The question addressed here is which pressure brings the lattice parameter c of GaAlP2 (P3m1) to 12.345 Å, to within 0.020 Å, and it is answered by a series of PBEsol calculations with VASP. Within the present set of calculations, the setting can take only the values 0, 2, 4, 6 and 8 GPa, and values in between are not accessible.

The first run, at 6 GPa, gives 12.416 Å.

As the current result is too high and pressure usually shortens the lattice parameters, the search continues on the side this indicates, with 8 GPa. That run gives 12.349 Å.

With this value inside the tolerance, the search is complete after two runs.